## Setting the density of ScInN2 (C2/m) through the share of In replaced by Al

Which share of In replaced by Al brings the density of ScInN2 (C2/m) to 5.15 g/cm³? We accept anything within 0.10 g/cm³. To find out, we run PBEsol in GPAW. Nothing between the listed points is computed. The available settings are 0, 33.3, 66.7 and 100 %.

Start with 100 %. The value comes out at 4.21 g/cm³. At the extreme setting used first, the computed value is too low. The remaining settings lie on a single side, and 66.7 % is taken next. It gives 5.10 g/cm³. That is close enough to the target. The search took two runs.